Among 13 crystals of three elements, we look for one whose minimum direct gap comes to 2.409 eV, with a tolerance of 0.100 eV. We compute the minimum direct gap candidate by candidate, using PBEsol in Quantum ESPRESSO 7.5. The crystal structures come from an earlier relaxation with LDA. The table below lists the known mean atomic mass of each candidate.

```
candidate  structure  mean atomic mass (u)
Al2InP3        I-4m2                  43.6
Si2GeN4       P2_1/m                  26.4
Zr3GeO8         Pmm2                  39.5
Al3As2P         Imm2                  43.6
GaCuSe2        I-42d                  72.8
ScIn5N6         P31m                  58.6
Tl2TeCl6       Fm-3m                  83.2
Si3Ge3N8          R3                  29.6
ScGaN2          R-3m                  35.7
InAlN2          R-3m                  42.5
Al2SbAs          R3m                  62.7
Mg3ZnS4         P3m1                  33.3
KNaH2         P4/mmm                  16.0
```

Earlier results for crystals of three elements show that those with a higher mean atomic mass mostly have a smaller minimum direct gap. I use this to guide the choice.

1. For the first candidate, Si2GeN4, we obtain 3.944 eV.
2. Because the result is too high, we move to a higher mean atomic mass and choose ScIn5N6 (58.6 u). Its result is 0.721 eV.
3. Drawing a straight line through the last two points, we find the target at a mean atomic mass of roughly 41.7 u. We choose InAlN2, whose mean atomic mass of 42.5 u lies closest, and obtain 2.385 eV.

The search stops here, after three runs, because this crystal meets the target closely enough.